Target: a net spin moment per atom of 1.04 μB, within 0.05 μB. Candidates: 13 films that contain cobalt. Method: PBEsol in Quantum ESPRESSO, one candidate per run. The table lists the density of states near the Fermi level for each candidate, taken from earlier calculations.

| candidate | crystal structure | film | DOS within 0.2 eV of the Fermi level (states/eV per atom) |
|---|---|---|---|
| Co2NiPd(110) | Pmmm | 8.3 Å | 1.167 |
| CoRh(10-10) | NiAs type | 6.8 Å | 1.484 |
| CaCoNiP2(100) | I-4m2 | 5.7 Å | 0.709 |
| MnCoMoB4(001) | – | 12 Å, Mn at the surface | 0.426 |
| ZrCoNiSi2(100) | I-4m2 | 3.7 Å | 0.676 |
| MnFe2Co2(001) | C2/m | 13.3 Å | 1.076 |
| CoAg2Sn(110) | F-43m | 6.7 Å | 1.026 |
| CoAg(10-10) | NiAs type | 9.2 Å | 1.010 |
| CoNiCu(11-20) | P3m1 | 4.9 Å | 1.129 |
| AlCoCuW(110) | P4mm | 5.9 Å | 1.035 |
| Co2Ni3Pd(100) | – | 8 Å, Co at the surface | 1.323 |
| CoPt(110) | P4/mmm | 7.5 Å | 1.440 |
| CoNiPd(11-20) | P3m1 | 6.5 Å | 1.180 |

The choice draws on earlier results for films that contain cobalt: there, a higher density of states near the Fermi level usually comes with a larger net spin moment per atom.

Candidate one is ZrCoNiSi2(100), at 0.00 μB.

Below the target. Next is CoNiPd(11-20), whose density of states near the Fermi level is higher at 1.180 states/eV per atom, giving 1.01 μB.

This crystal is the one sought, and the search ends.